### YAgO2 (P6_3/mmc): determination of the pressure that yields a target electronic permittivity

It is to be determined at which pressure the electronic permittivity of YAgO2 (P6_3/mmc) reaches 5.464, within 0.020. This is answered by calculations with PBEsol in VASP 6.6.1. Runs are possible at the following settings only: 0, 4, 8, 12 and 16 GPa.

At 0 GPa, a value of 5.112 is obtained in the first run. Because the first run was placed at the end of the available range and its value was too low, the search is restricted to the settings on one side. The next run uses 4 GPa, and 5.200 is obtained. A straight line through the last two runs reaches the target at about 16.0 GPa. The nearest available setting, 16 GPa, is used next and gives 5.454. This result is accepted as within the tolerance, and the search is concluded.